## Finding the biaxial strain in the (110) plane at which TiN (rock salt) reaches a wanted volume per atom

This search targets a volume per atom of 9.62 Å³ (within 0.02 Å³) for TiN (rock salt), varying the biaxial strain in the (110) plane. All runs use PBE in CP2K 2026.2. Runs can be performed at -1, 0, +1 and +2 %, but not at any intermediate setting.

A first run at -1 % gives 9.48 Å³. Given that stretching a crystal usually gives it more volume, we step from a result that is too low to +1 %. There we find 9.75 Å³.

A straight line through the last two runs reaches the target at about 0.0 %. The nearest available setting, 0 %, gives 9.61 Å³. This is within the tolerance, so the search ends here after three runs.